On the biaxial strain in the (001) plane at which Cu (fcc) attains a set product of resistivity and mean free path

The search concerns Cu (fcc): which biaxial strain in the (001) plane gives a product of resistivity and mean free path of 6.78 ×10⁻¹⁶ Ω m², within 0.01 ×10⁻¹⁶ Ω m²? It is carried out with PBE in VASP. Calculations are possible at -1.6, -0.8, 0, +0.8 and +1.6 % and at no other setting.

First, 0 % is tried, giving 6.76 ×10⁻¹⁶ Ω m². This is too low. With one run, the direction is not yet known, so a second run is made at +1.6 %, giving 6.82 ×10⁻¹⁶ Ω m². A linear estimate from the last two runs puts the target near +0.53 %. The closest setting available is +0.8 %, which gives 6.78 ×10⁻¹⁶ Ω m². This result lies within the tolerance, so no further runs are needed. Total: three runs.

The runs are collected in the following table, in the order in which they were carried out.

| strain (%) | resistivity × mean free path (×10⁻¹⁶ Ω m²) |
|---|---|
| 0 | 6.76 |
| 1.6 | 6.82 |
| 0.8 | 6.78 |